We look among 12 crystals of space group F-43m for one with a formation energy of -2.5530 eV/atom, within 0.1000 eV/atom. The formation energy is calculated with LDA in VASP 6.6.1, one candidate after another.

For each candidate, the mean nearest-neighbour distance is already known from earlier calculations, and we list it below.

| candidate | mean nearest-neighbour distance (Å) |
|---|---|
| InCoCuPd | 2.60 |
| YCu4Pt | 2.56 |
| Zn4SO7 | 1.76 |
| ScCu4Pt | 2.51 |
| RbCaHfNbO6 | 2.15 |
| Zn4TeO7 | 1.90 |
| Co2NiSn | 2.51 |
| Si7Ge8Sn | 2.40 |
| MgSc4CdS8 | 2.47 |
| CsKMoF6 | 2.18 |
| NaCaHfNbO6 | 2.13 |
| TiVIrMo | 2.62 |

We know from earlier results that, within crystals of space group F-43m, a larger mean nearest-neighbour distance usually comes with a higher formation energy, and we let this guide the choice.

Starting with NaCaHfNbO6, we obtain a formation energy of -3.2586 eV/atom.

Since the value is too low, we choose Si7Ge8Sn, which has a larger mean nearest-neighbour distance of 2.40 Å. The calculation yields 0.0362 eV/atom.

The linear estimate from the last two results is a mean nearest-neighbour distance of about 2.19 Å. Among the remaining crystals, CsKMoF6, with 2.18 Å, is nearest, and its value is -2.8382 eV/atom.

The search ends here without a match. Taken together, the results so far and the rule that guided the search place the wanted crystal at a mean nearest-neighbour distance between 2.18 Å and 2.40 Å. However, none of the candidates still untried falls in that interval. The nearest result came from CsKMoF6, with -2.8382 eV/atom.